This search asks which of 12 crystals that contain germanium has a mean nearest-neighbour distance of 2.61 Å to within 0.03 Å. Candidates are calculated one by one with PBEsol, using VASP.

Each candidate's mean atomic mass is available in advance, as listed below.

```
candidate          mean atomic mass (u)
Zr4Co7Ge6 (Im-3m)                  71.4
MgZnSiGeN4 (P1)                    30.8
TaGeC2 (P6_3mc)                    69.4
Ge11Pb3 (R3m)                     101.5
HfTaGe2 (P4/mmm)                  126.2
Pd2Pt2Si3Ge (Pm)                   95.0
Ge4P5N3 (R3)                       40.6
Cd2SiGeAs2P2 (C2)                  67.2
Ti3Co3SiGe2 (P-6)                  54.9
Pt8Si3Ge (I4/mmm)                 143.1
Y2SiGeO7 (Cm)                      35.5
TaGe (rock salt)                  126.8
```

Earlier work on crystals that contain germanium shows that their mean nearest-neighbour distances mostly grow with their mean atomic masses, so the mean atomic mass of a candidate is a fair guide to its mean nearest-neighbour distance.

For Zr4Co7Ge6, the first candidate, the mean nearest-neighbour distance is 2.49 Å. This is too low, so we go to a crystal with a higher mean atomic mass: Pd2Pt2Si3Ge, whose mean atomic mass is 95.0 u. It gives 2.44 Å. With Pd2Pt2Si3Ge, we moved away from the target, which the rule of thumb did not predict. The mean atomic mass alone does not decide the outcome. The search continues. We need a higher value, so we choose HfTaGe2 with its higher mean atomic mass of 126.2 u. It gives 2.63 Å. This crystal is the one we were looking for.